Among 9 crystals that contain gallium, the search looks for one whose effective hole mass comes to 0.731 mₑ, give or take 0.020 mₑ, calculating candidates one by one with PBEsol in VASP 6.6.1.

Earlier calculations already provide the band gap of each candidate, listed in the table below.

<table>
<tr><th>candidate</th><th>structure</th><th>band gap (eV)</th></tr>
<tr><td>Zn2GaAgS4</td><td>Pmn2_1</td><td>1.585</td></tr>
<tr><td>LiGaSeS</td><td>P2/m</td><td>0.800</td></tr>
<tr><td>AlGaIn3P5</td><td>R3m</td><td>0.780</td></tr>
<tr><td>Al3GaIn8P12</td><td>P1</td><td>1.074</td></tr>
<tr><td>Al3GaIn4As8</td><td>I-4m2</td><td>0.365</td></tr>
<tr><td>ScAl3Ga4N8</td><td>Pm</td><td>2.721</td></tr>
<tr><td>Ga2HgSe4</td><td>I-4</td><td>0.916</td></tr>
<tr><td>TaGaN2O</td><td>C2/m</td><td>1.169</td></tr>
<tr><td>Al3GaSb3P</td><td>Cm</td><td>0.371</td></tr>
</table>

For crystals that contain gallium, previous calculations show that those with a larger band gap usually also have a larger effective hole mass, and the search makes use of this trend.

First in line is Al3GaIn8P12, with a calculated effective hole mass of 0.194 mₑ.

Being too low, the result points towards a larger band gap, so ScAl3Ga4N8 is tried next. Its band gap is 2.721 eV, and it yields 0.736 mₑ.

With that, the target of 0.731 mₑ is met within the tolerance, and the search has found its crystal after two runs.